Search over share of La replaced by Y for a given density of La2O3 (P-3m1)

For La2O3 (P-3m1), the density depends on the share of La replaced by Y. Runs with HISS in the unnamed plane-wave code find the share of La replaced by Y that gives 6.66 g/cm³, within 0.05 g/cm³. Runs are possible only at 0, 25, 50, 75 and 100 %.

The search starts at 100 %. The result is 5.61 g/cm³. Run 1 was at an end of the available range. The value was too low. The search continues on the one remaining side. Setting 75 % gives 5.89 g/cm³.

A straight line through the last two runs reaches the target at about 6 %. The nearest available setting is 0 %. It gives 6.65 g/cm³. The target 6.66 g/cm³ is met within the tolerance. The search ends here.

Below is the full list of runs, in the order they were carried out.

| share replaced (%) | density (g/cm³) |
|---|---|
| 100 | 5.61 |
| 75 | 5.89 |
| 0 | 6.65 |